**Reaching a target volume per atom in CrB (Cmcm) by varying the biaxial strain in the (001) plane**

Which biaxial strain in the (001) plane gives CrB (Cmcm) a volume per atom of 8.292 Å³, within 0.020 Å³? We find out by calculation with SevenNet-l3i5 in SevenNet. Runs are available only at -1.6, -0.8, 0, +0.8 and +1.6 %.

We begin at 0 %. The result is 8.381 Å³. At this point the value is too high. A known fact helps here: stretching a crystal usually gives it more volume. It points the search toward -1.6 %. The value for -1.6 % is 8.229 Å³.

Fitting a straight line to the last two runs gives about -0.94 %. So the next run is at -0.8 %. It gives 8.305 Å³. The target was 8.292 Å³. This result lies within the tolerance, so we stop after three runs.